**Determination of the pressure required for a target volume per atom in Cd4HgSe4S (R3m)**

For Cd4HgSe4S (R3m), the pressure required to bring the volume per atom to 26.19 Å³, within 0.10 Å³, was established by a series of PBE calculations with SIESTA. Only the settings 0, 2, 4 and 6 GPa could be sampled in the calculations.

The search was started at 0 GPa, where 28.74 Å³ was found. The value obtained so far was too high. Since pressure lowers the volume per atom, the search moved to 2 GPa, which gave 27.74 Å³.

Linear estimation from the last two runs gives approximately 5.1 GPa. The calculation was therefore performed at 6 GPa, the nearest setting available, and gave 26.19 Å³. Agreement within the tolerance was thereby reached after three runs, and the search was ended.